In this section I look among 10 crystals of space group Cmmm for one whose effective hole mass is 1.607 mₑ, to within 0.050 mₑ. Each candidate was calculated in turn with PBE, using CP2K. The atomic positions and cell shapes are those obtained by an earlier relaxation with r2SCAN.

Earlier calculations provide the band gap of every candidate, and I collect them here.

\begin{tabular}{lr}
\hline
candidate & band gap (eV) \\
\hline
NbBiO4 & 1.371 \\
TaAlO4 & 1.845 \\
YNbO4 & 2.265 \\
Pb2OF2 & 1.315 \\
La2TaAlO7 & 0.668 \\
La2YTaO7 & 3.293 \\
NbAlO4 & 1.358 \\
La2ScTaO7 & 2.748 \\
TaNbAl2O8 & 1.532 \\
BiSbO4 & 0.875 \\
\hline
\end{tabular}

In earlier results for crystals of space group Cmmm, the band gap and the effective hole mass have mostly risen together, a larger band gap going with a larger effective hole mass. I follow this trend in picking the next candidate.

A first calculation, for La2TaAlO7, gives 1.333 mₑ. The result is below the target. Moving to a larger band gap, I took BiSbO4, at 0.875 eV, which gives 0.697 mₑ. Against the tendency I had assumed, BiSbO4 moves the value away from the target. This shows that the band gap does not determine everything. The search continues. Since the value falls short of the target, the next candidate should have a larger band gap. I chose YNbO4 (2.265 eV) and obtained 2.264 mₑ. The straight line through the previous two points meets the target at a band gap near 1.682 eV. I chose TaNbAl2O8, at 1.532 eV, as the nearest remaining candidate and found 1.654 mₑ. I stop here, since this crystal meets the target of 1.607 mₑ.